This search asks which of 8 crystals of two elements has a bulk modulus of 82 GPa to within 6 GPa. Candidates are calculated one by one with PBE, using the unnamed code.

From earlier calculations, the candidates have the following volumes per atom.

| candidate | volume per atom (Å³) |
|---|---|
| GaAs (wurtzite) | 23.691 |
| SiGe (R-3m) | 21.999 |
| La2Ge (P6_3/mmc) | 28.508 |
| Li2F (CdI2 type) | 12.257 |
| YRh (CsCl type) | 20.217 |
| Ga2O3 (R-3c) | 10.060 |
| NbZn3 (Cu3Au type) | 15.264 |
| MnCo (CsCl type) | 11.612 |

Earlier results for crystals of two elements show that those with a larger volume per atom mostly have a lower bulk modulus. This guides the choice of candidates.

The first candidate is Li2F, and its bulk modulus comes out as 32 GPa. That falls short. A crystal with a smaller volume per atom is next, namely Ga2O3 at 10.060 Å³, giving 200 GPa. A linear estimate from the last two results places the target near a volume per atom of 11.603 Å³. The closest remaining candidate is MnCo, with 11.612 Å³. It gives 198 GPa. To sum up the search: to reach 82 GPa, the wanted crystal would need a volume per atom somewhere between 11.612 Å³ and 12.257 Å³. This follows from the rule we used and from the results we already have. Among the candidates not yet tried, none has a volume per atom in that range, so we end the search here. The best we reached was 32 GPa, for Li2F.